We want to find the share of Zn replaced by Cd that brings the density of ZnS (zinc blende) to 4.3 g/cm³, within 0.1 g/cm³. The density is calculated with Stillinger-Weber, using LAMMPS. Only the settings 0, 25, 50, 75 and 100 % can be used for the calculations.

The first run, at 75 %, gives 4.7 g/cm³.

This is too high, and one run alone does not show which way to go, so a second run is made at 50 %. It gives 4.5 g/cm³.

Drawing a straight line through the last two results gives about 25 % for the target. The closest setting that can be run is 25 %. It gives 4.3 g/cm³.

That is within the accepted range of the target, so the search finishes here.

The runs discussed so far are summarized below, in the sequence in which they were performed.

| share replaced (%) | density (g/cm³) |
|---|---|
| 75 | 4.7 |
| 50 | 4.5 |
| 25 | 4.3 |